The aim of this search is the pressure that brings the lattice parameter a of ScNiSb (half-Heusler) to 6.1089 Å within 0.0080 Å. All runs use PET-OMat-S in UPET. For this question I am limited to the settings 0, 2.5, 5, 7.5 and 10 GPa, and I cannot place runs between them.

At 7.5 GPa I get 5.9782 Å.

The value so far was too low. Since pressure usually shortens the lattice parameters, I moved to 5 GPa, on the side this points to, and obtained 6.0204 Å.

Drawing a straight line through the last two results, I estimate the target at roughly -0.2 GPa. I ran the closest available setting, 0 GPa, and got 6.1033 Å.

That is close enough to the target of 6.1089 Å, and the search ends here.